**Target ionisation energy among films with (110) faces**

Which of 9 films with (110) faces has an ionisation energy of 6.38 eV, within 0.07 eV? Candidates are calculated one at a time with PBE in GPAW 26.7.0. The band gap of every candidate is known from earlier calculations and is listed below.

<table>
<tr><th>candidate</th><th>crystal structure</th><th>film</th><th>band gap (eV)</th></tr>
<tr><td>CaO(110)</td><td>rock salt</td><td>10.2 Å</td><td>2.210</td></tr>
<tr><td>Si2Sn(110)</td><td>Imma</td><td>7.7 Å, H-capped</td><td>1.520</td></tr>
<tr><td>TaAlO4(110)</td><td>C2/m</td><td>10.9 Å</td><td>3.759</td></tr>
<tr><td>MgSe(110)</td><td>zinc blende</td><td>8.4 Å</td><td>2.757</td></tr>
<tr><td>SrC2(110)</td><td>I4/mmm</td><td>8.7 Å</td><td>1.787</td></tr>
<tr><td>MgTe(110)</td><td>zinc blende</td><td>11.5 Å</td><td>2.478</td></tr>
<tr><td>PbS(110)</td><td>rock salt</td><td>8.5 Å</td><td>1.392</td></tr>
<tr><td>MgZn2O3(110)</td><td>–</td><td>10 Å, Mg at the surface</td><td>1.418</td></tr>
<tr><td>HgTe(110)</td><td>zinc blende</td><td>4.7 Å</td><td>1.284</td></tr>
</table>

The choice is guided by earlier results for films with (110) faces: a larger band gap there mostly comes with a higher ionisation energy. The search starts with Si2Sn(110), whose ionisation energy comes out as 4.94 eV. Next, with a larger band gap: TaAlO4(110) (3.759 eV), giving 6.98 eV. The linear estimate from the last two results is a band gap of about 3.100 eV. The closest candidate left is MgSe(110), at 2.757 eV, which gives 6.25 eV. After three runs, the search stops with no crystal found. The results and the guiding rule place the required band gap between 2.757 eV and 3.759 eV. None of the remaining candidates lies there, and the nearest value obtained is 6.25 eV, for MgSe(110).